**Finding the pressure that gives BaFe2As2 (I4/mmm) its wanted lattice parameter c**

Calculations with PBEsol in Quantum ESPRESSO 7.5 tell us at which pressure the lattice parameter c of BaFe2As2 (I4/mmm) equals 11.9354 Å within 0.0700 Å. The available runs use 0, 5, 10 and 20 GPa, and nothing lies in between.

A first run at 0 GPa returns 12.3894 Å. The current result is too high. Since pressure usually shortens the lattice parameters, the next run moves to 5 GPa, which gives 11.9804 Å. That is close enough to the target of 11.9354 Å, and the search ends here.